Au (fcc): the share of Au replaced by Pd that gives the wanted lattice parameter a

At which share of Au replaced by Pd does the lattice parameter a of Au (fcc) come to 4.06 Å, within 0.01 Å? This is determined with EAM in LAMMPS 22 Jul 2025. Calculations are available for 0, 12.5, 62.5, 75 and 100 % only.

A first run at 62.5 % gives 3.96 Å. The value falls short of the target, but the direction of change cannot be told from a single run. A further run at 100 % gives 3.89 Å. The target is estimated at about 9 % by a straight line through the last two points. A run at 12.5 %, the nearest available setting, gives 4.06 Å. This is within the tolerance, and the search is ended.